At which strain along [001] under uniaxial stress does the mean nearest-neighbour distance of Si9C (Cm) equal 2.1736 Å, within 0.0010 Å? Calculations with r2SCAN in VASP 6.6.1 settle it. The search is limited to -3.6, -2.4, -1.2 and 0 %. Runs cannot be made at any other setting.

The search starts at -2.4 %. The result is 2.1660 Å. So far the result is too low. Since stretching a crystal usually moves its atoms apart, the search moves to 0 %. That run gives 2.1785 Å. A linear estimate from the last two runs points to about -0.9 %. The closest setting that can be used is -1.2 %. The result there is 2.1734 Å. This lies within the tolerance. The search took three runs.